## Search over the biaxial strain in the (0001) plane for a specified density in GaIn3Se2S2 (P3m1)

For GaIn3Se2S2 (P3m1), we look for the biaxial strain in the (0001) plane giving a density of 4.90 g/cm³, accepting results within 0.02 g/cm³. The calculations use PBE+D3(BJ) in VASP 6.6.1. Only the settings -1.5, 0, +1.5 and +3 % are available for runs in this workflow.

At 0 %, the initial run yields 4.96 g/cm³. Because stretching a crystal usually lowers its density and the current value is too high, the workflow selects +1.5 % as the next setting. It returns 4.87 g/cm³. Neither 0 % nor +1.5 % gives a result within the tolerance, although the target of 4.90 g/cm³ lies between their values and no setting exists between them. The best available is +1.5 % with 4.87 g/cm³. By straight-line interpolation, the target would be reached at about +1.0 %.